# Locating the biaxial strain in the (110) plane that sets the maximum zone-centre phonon frequency without LO shift of BaZrO3 (cubic perovskite)

We searched for the biaxial strain in the (110) plane at which the maximum zone-centre phonon frequency without LO shift of BaZrO3 (cubic perovskite) equals 488.6 cm⁻¹ to within 2.0 cm⁻¹. All runs used PBEsol as implemented in VASP 6.6.1. The accessible settings are restricted to -1, 0, +1 and +2 %.

The starting point was 0 %, which gave 500.2 cm⁻¹. The result exceeded the target. A second run at +2 % was needed to see which way to move, and it gave 489.5 cm⁻¹. This lies within the tolerance of the target value. No further runs are needed.